This entry tracks a search over uniaxial strain along z for BN (wurtzite). The target is an energy above the undeformed crystal of 6 meV/atom within 1 meV/atom, and each run uses LDA in the unnamed plane-wave code. Only +1.2, +1.8, +2.4 and +3 % are available as settings for the runs.

A first run is made at +2.4 % and gives 11 meV/atom. Current result is too high, and the energy rises as the crystal is deformed further. That points to +1.8 %, which comes out at 6 meV/atom. +1.8 % gives 6 meV/atom, which meets the target of 6 meV/atom. That ends the search, after two runs.